Which of these 12 crystals that contain tin has a maximum zone-centre phonon frequency without LO shift of 618 cm⁻¹, within 20 cm⁻¹? We calculate the maximum zone-centre phonon frequency without LO shift for one candidate at a time, using RPBE in SIESTA.

Earlier calculations give us the mean nearest-neighbour distance of every candidate, listed here:

| candidate | structure | mean nearest-neighbour distance (Å) |
|---|---|---|
| MgSnAs2 | R3m | 2.66 |
| SnPbO3 | cubic perovskite | 2.27 |
| Si3Sn | R3m | 2.45 |
| ZrGe2Sn | P-4m2 | 2.72 |
| Ba2SnPbO6 | Fm-3m | 2.32 |
| Ge2SnPb | P-4m2 | 2.78 |
| Cd3SnSe2S2 | P3m1 | 2.68 |
| Li2AgSn | F-43m | 2.90 |
| Sn2SN2 | P6_3/mmc | 2.33 |
| NbGe2Sn | P-4m2 | 2.63 |
| Si7Sn | R3 | 2.40 |
| SnO2 | P4_2/nmc | 2.09 |

To choose well, we use what earlier results show for crystals that contain tin, namely that a larger mean nearest-neighbour distance mostly comes with a lower maximum zone-centre phonon frequency without LO shift.

For Li2AgSn, the first one we try, the maximum zone-centre phonon frequency without LO shift is 327 cm⁻¹.

We are below the target, which points to a smaller mean nearest-neighbour distance. The next candidate is Si3Sn, with a mean nearest-neighbour distance of 2.45 Å, and it gives 460 cm⁻¹.

That is too low, so next we try a crystal with a smaller mean nearest-neighbour distance: SnPbO3, whose mean nearest-neighbour distance is 2.27 Å. It gives 618 cm⁻¹.

That is the crystal we wanted. The search ends here.